Calculations with r2SCAN in GPAW are used to find the thickness of a film with (110) faces at which the minimum direct gap of GaP (zinc blende) equals 2.116 eV within 0.020 eV. The calculations start from structures already relaxed with PBEsol. Runs are restricted to 3.8, 7.7, 11.5 and 15.4 Å, and the search is confined to these settings.

First, 15.4 Å: the run gives 2.027 eV. The opening run, at the extreme setting, gave a value below the target. That leaves settings on a single side, and 7.7 Å came next, with a result of 2.129 eV. That result is within the tolerance, and the search stops after two runs.